## Finding a crystal with a set volume per atom among crystals of three elements

We search 16 crystals of three elements for a volume per atom of 8.8 Å³ within 1.0 Å³, calculating each candidate separately with PBE in VASP. Below, we list the mean atomic mass that is already known for each candidate.

```
candidate         structure  mean atomic mass (u)
CdZnS2                 P3m1                    60
Ba3AlB                Pm-3m                    90
CsZn4Mo              P4/mmm                    82
HoAlTe3    cubic perovskite                   115
Al3CoNi2             P4/mmm                    43
ScB2P3               P6/mmm                    27
Al5GaN6               P-3m1                    24
WSiB4                 F-43m                    43
Ga5InAs6              P-4m2                    76
RbGeBi             P6_3/mmc                   122
GaB3As4               P-4m2                    50
HfCuSi3    cubic perovskite                    65
Al4W5Mo7                 Cm                   106
KPrI4                 F-43m                   115
Zn3AuP                Pm-3m                    85
Sr3Al2O               P-6m2                    55
```

This trend holds for crystals of three elements in earlier results: as the mean atomic mass gets higher, the volume per atom mostly gets larger. It guides which candidate comes next. We start with Al3CoNi2, whose volume per atom comes out as 12.0 Å³. To bring the value down, the next candidate is ScB2P3, with a lower mean atomic mass of 27 u. It gives 12.5 Å³. The result for ScB2P3 moves away from the target, against the rule of thumb, so the mean atomic mass is not all that counts. Since the value is too high, we move to a lower mean atomic mass and calculate Al5GaN6 (24 u), which yields 8.6 Å³. This crystal meets the target, and the search ends.